From a set of 14 crystals of space group Cc, a crystal with a band gap of 0.836 eV (tolerance 0.200 eV) is sought. The calculations are carried out with r2SCAN in GPAW, for one candidate at a time. All structures used here were previously relaxed with PBEsol. The following table lists the candidates together with their mean atomic mass, which is already known.

```
candidate    mean atomic mass (u)
MgZn3Hg2Se6                  91.3
Cu2GeTe3                     97.1
AlGaPbO4                     52.6
Al2GaAs3                     58.1
Al2Ga2CO4                    29.9
SiO2                         20.0
Al2Te3                       87.4
AlGa2N3                      34.7
Al3AsP2                      36.3
SiGe                         50.4
Al2GaSb3                     81.5
Cu2GeS3                      49.3
YAlGaN3                      37.9
Cu2SnS3                      57.0
```

Previous results for crystals of space group Cc suggest that the band gap is mostly smaller when the mean atomic mass is higher, and the candidates are chosen accordingly. For the first candidate, YAlGaN3, the calculation yields 2.836 eV. With the value too high, Cu2SnS3 is chosen next for its higher mean atomic mass of 57.0 u. The calculation returns 0.000 eV. A linear estimate from the two most recent results places the target near a mean atomic mass of 51.4 u. The closest remaining candidate is SiGe (50.4 u), which yields 0.724 eV. The deviation from the target is within the tolerance, which identifies this crystal as the one sought.